A screen of films with (11-20) faces for a chosen ionisation energy

The task is to find, among 14 films with (11-20) faces, a crystal with an ionisation energy of 4.4 eV, within 0.1 eV. Each candidate is calculated in turn with PBEsol in GPAW. Here is the band gap of each candidate, as found in earlier calculations.

```
candidate         crystal structure             film  band gap (eV)
AlIn2P3(11-20)                 P3m1            8.1 Å            1.4
CaCdGeP2(11-20)              P6_3mc            4.0 Å            0.5
SrZn2P2(11-20)                P-3m1            8.1 Å            1.2
InTlS2(11-20)              P6_3/mmc            9.6 Å            0.7
MgGeN2(11-20)                  P3m1            4.8 Å            0.9
Be2CdHgS4(11-20)               P3m1            7.5 Å            1.8
AlGaSbAs(11-20)                P3m1            8.4 Å            1.2
MgCdS2(11-20)                  P3m1            8.2 Å            2.5
Ca2BrN(11-20)                  R-3m            5.5 Å            0.6
SnC(11-20)                 wurtzite  3.6 Å, H-capped            3.7
Ge2TeS(11-20)                   R3m            4.0 Å            0.9
YHSe(11-20)                   P-6m2            3.8 Å            0.9
NaNbO3(11-20)                   R3c           11.0 Å            2.5
AlInS3(11-20)                   R3c            6.3 Å            1.2
```

Earlier results for films with (11-20) faces show that those with a larger band gap mostly have a higher ionisation energy. We use this to guide the choice.

The first candidate is Ge2TeS(11-20), with an ionisation energy of 4.9 eV.

That is too high, so the next candidate should have a smaller band gap: CaCdGeP2(11-20), with 0.5 eV. It gives 4.4 eV.

That lies close enough to 4.4 eV, so this is the crystal the search was meant to find.